**Finding the share of Zn replaced by Cd that gives MgZn3O4 (Cmc2_1) the formation energy we want**

We now use MACE 0.3.16 and MACE-MPA-0 to find out at what share of Zn replaced by Cd the formation energy of MgZn3O4 (Cmc2_1) comes to -1.5386 eV/atom, allowing a tolerance of 0.0200 eV/atom. We are limited to a fixed set of settings here, namely 0, 16.7, 66.7, 83.3 and 100 %, so no other values can be chosen.

We begin at 83.3 %, which gives -1.5921 eV/atom. That is too low, and a single run cannot tell us which way to go, so we make a second run at 66.7 %. It gives -1.6469 eV/atom.

Using a linear estimate based on the last two runs, the target should lie at about 100 %. We try 100 %, the nearest available setting, which gives -1.5420 eV/atom. This is near enough to -1.5386 eV/atom, so we stop after three runs.